Target: mean nearest-neighbour distance of 1.68 Å, tolerance 0.04 Å, among 14 crystals that contain hafnium. Mean nearest-neighbour distance is computed per candidate, using PW91 in GPAW. Mean atomic mass, already available, per candidate:

```
candidate,structure,mean atomic mass (u)
Zr3HfC4,Pm-3m,62.5
HfAl2,P6/mmm,77.5
Hf2Ni2SiPb,P-4m2,118.3
HfGa2,P6/mmm,106.0
HfSiO4,F-43m,45.1
HfTiGe2O6,Amm2,46.8
HfSiO4,Cmmm,45.1
HfSi2O6,C222,36.7
HfTaCN,P3m1,96.4
HfB2,P6/mmm,66.7
HfWC2,P4/mmm,96.6
HfSnO4,Cmmm,60.2
HfNbCN,P3m1,74.4
HfSi,Cmmm,103.3
```

Among crystals that contain hafnium, earlier results link a higher mean atomic mass to a larger mean nearest-neighbour distance in most cases. The search uses this to pick the next candidate. The first crystal calculated is HfAl2, with a mean nearest-neighbour distance of 2.71 Å. This is too high, so a crystal with a lower mean atomic mass comes next: HfSiO4 (F-43m), whose mean atomic mass is 45.1 u. It gives 1.69 Å. This crystal is the one the search was looking for.